**Finding the strain along [0001] under uniaxial stress that gives CdSnSb2 (P3m1) a set mean nearest-neighbour distance**

We want the strain along [0001] under uniaxial stress at which the mean nearest-neighbour distance of CdSnSb2 (P3m1) reaches 2.8158 Å, within 0.0007 Å. vdW-DF-C09 calculations in SIESTA answer this. We restrict the search to the settings we can compute, which are 0, +1, +2 and +3 %.

We begin with 0 %. This gives 2.8029 Å. Here stretching a crystal usually moves its atoms apart. Our result is too low, so +1 % is the sensible next step. It yields 2.8091 Å. The linear estimate from the last two runs is about +2.1 %. The nearest setting we can use is +2 %. The result is 2.8135 Å. The last step goes the right way but not far enough. We move on to +3 %. It gives 2.8171 Å. The search ends without a match. Results for +2 % and +3 % bracket the target of 2.8158 Å, but both miss the tolerance. We report +3 % as the closest, at 2.8171 Å. Linear interpolation puts the target near +2.6 %.